## Screening of crystals that contain phosphorus for a specified elastic constant C11

We require a crystal, from 12 crystals that contain phosphorus, whose elastic constant C11 is 101.10 GPa (tolerance 10.00 GPa). Each candidate is calculated in turn with the unnamed plane-wave code at the r2SCAN+D3(BJ)-ATM level. Previous calculations provide the mean nearest-neighbour distance for each candidate, as follows.

| candidate | structure | mean nearest-neighbour distance (Å) |
|---|---|---|
| In4SbP3 | P-43m | 2.5998 |
| Ga3Sb2P | I-4m2 | 2.5210 |
| GaBPN | P3m1 | 1.7745 |
| In2SbP | P-4m2 | 2.6452 |
| InP | zinc blende | 2.5484 |
| AlGa2As2P | P3m1 | 2.4006 |
| InBPN | P3m1 | 1.8162 |
| AlP | wurtzite | 2.3624 |
| Al2InSbP2 | P3m1 | 2.4263 |
| KBa4P3O | I4/mcm | 2.6618 |
| AlBPN | P3m1 | 1.7678 |
| Al3AsP2 | P3m1 | 2.3767 |

The selection draws on earlier results for crystals that contain phosphorus, in which a larger mean nearest-neighbour distance has mostly been accompanied by a lower elastic constant C11. AlP was calculated first and gives 166.47 GPa. Being too high, this points towards a larger mean nearest-neighbour distance. The candidate InP, with a mean nearest-neighbour distance of 2.5484 Å, gives 100.02 GPa. That matches the target of 101.10 GPa, so this is the crystal being looked for.